Target: a volume per atom of 10.3 Å³, within 0.2 Å³, among 8 crystals that contain tungsten. Each candidate is calculated separately with r2SCAN in the unnamed code. For all candidates the mean atomic mass is available in advance, as listed below.

| candidate | mean atomic mass (u) |
|---|---|
| W5Ge3 (P6_3/mcm) | 142.14 |
| TaVRuW (F-43m) | 129.20 |
| TiTa2CrW2 (C2/m) | 138.24 |
| Ta3WSi8 (C2) | 79.28 |
| WMoC2 (P-3m1) | 75.95 |
| HfTiWC3 (P3m1) | 74.37 |
| WMoGe (P3m1) | 117.47 |
| TiWC2 (R-3m) | 63.93 |

The selection uses a trend seen in earlier results for crystals that contain tungsten: a higher mean atomic mass mostly comes with a larger volume per atom.

Run 1: TiTa2CrW2, volume per atom 16.2 Å³. The result is too high. HfTiWC3, with a lower mean atomic mass of 74.37 u, follows and gives 10.9 Å³. The straight line through the two latest results reaches the target near a mean atomic mass of 67.14 u. The nearest candidate left is TiWC2, at 63.93 u, which gives 10.2 Å³. With a deviation from 10.3 Å³ inside the tolerance, this crystal is the one sought.